Setting the density of states near the Fermi level of TaNbN2 (P-6m2) by adjusting the thickness of a film with (11-20) faces

At what thickness of a film with (11-20) faces does TaNbN2 (P-6m2) reach a density of states near the Fermi level of 0.743 states/eV per atom, to within 0.020 states/eV per atom? Calculations with PBE in GPAW 26.7.0 answer this. The crystal structures were relaxed beforehand with PBEsol. Only the settings 4.4, 5.9, 7.4 and 8.9 Å are available for runs.

The search begins with a run at 7.4 Å, giving 0.478 states/eV per atom. This is below the target. With only one point, the direction is not yet clear, so we try 8.9 Å next, which gives 0.369 states/eV per atom. That moved away from the target, so we turn round and try 5.9 Å, on the other side, which gives 0.629 states/eV per atom. The result moved towards the target without reaching it, so 4.4 Å, further along, is next. It yields 0.736 states/eV per atom. That is close enough to the target of 0.743 states/eV per atom, and the search stops after four runs.